The elastic constant C13 of crystals of space group R-3m that contain selenium and the search for a target value

Among 12 crystals of space group R-3m that contain selenium, one with an elastic constant C13 of 16.54 GPa, within 2.00 GPa, is sought. Candidates are calculated one at a time with LDA in CP2K 2026.2. Earlier calculations give the formation energy of each candidate, as listed below.

| candidate | formation energy (eV/atom) |
|---|---|
| Hg2SeS | -0.156 |
| Cd2SeS | -0.514 |
| GeBi2Se4 | -0.078 |
| CdPbSe2 | -0.478 |
| ZnGeSe2 | -0.311 |
| Sc2Te2Se | -1.424 |
| SnSb2Te2Se2 | -0.121 |
| Pb2SeS | -0.562 |
| Sc2Se3 | -1.735 |
| In2Se3 | -0.499 |
| La2Se3 | -1.848 |
| GeBi2Te2Se2 | -0.021 |

Earlier results for crystals of space group R-3m that contain selenium show that those with a higher formation energy mostly have a higher elastic constant C13, and this guides the choice. The search starts with GeBi2Te2Se2, which gives 47.74 GPa. Since the value is too high, Sc2Te2Se follows, with its lower formation energy of -1.424 eV/atom. The result is 15.71 GPa. It is therefore the crystal that was sought, and no further candidates need checking.